### Finding the biaxial strain in the (111) plane that gives Mg3P2 (Pn-3m) the right volume per atom

This search looks for the biaxial strain in the (111) plane that brings the volume per atom of Mg3P2 (Pn-3m) to 21.68 Å³, to within 0.04 Å³, using SevenNet-0 in SevenNet. Runs are available at -1.5, -0.75, 0, +0.75 and +1.5 % and at no other settings.

At 0 %, the opening run comes out at 22.14 Å³. It is known that stretching a crystal usually gives it more volume. Since the value found so far is too high, the search shifts accordingly to -1.5 %, where the result is 21.69 Å³. This is within the tolerance of the target value, so no further runs are needed.